Using PET-OMAD-S in UPET, we look for the share of Sr replaced by Ca that brings the density of SrO (rock salt) to 5.14 g/cm³, within 0.08 g/cm³. We can run calculations at 0, 25, 50, 75 and 100 % and at no other settings.

The search begins with a run at 100 %, giving 3.44 g/cm³.

The first setting tried sits at the edge of the range, and the result was too low. Only settings on one side are left to try. 75 % comes next and yields 3.91 g/cm³.

From a straight line through the last two runs, the target should lie near 10 %. A run at 0 %, the nearest setting on offer, gives 5.11 g/cm³.

This meets the target of 5.14 g/cm³ within the tolerance, so no further runs are needed.